Target: a minimum direct gap of 2.378 eV for LiZnP (half-Heusler), within 0.040 eV. The pressure is varied, and each run is calculated with PBEsol in VASP 6.6.1. Only the settings 0, 3, 6, 9 and 12 GPa are accessible to the calculations.

At 0 GPa, the first run yields 1.642 eV. With the value of the first run too low at the extreme setting, the search can proceed in one direction only. It continues with 6 GPa, giving 2.058 eV. A linear estimate from the last two runs gives about 10.6 GPa. The closest setting available is 12 GPa, which yields 2.391 eV. The result meets the target of 2.378 eV within tolerance, so the search stops here, after three runs.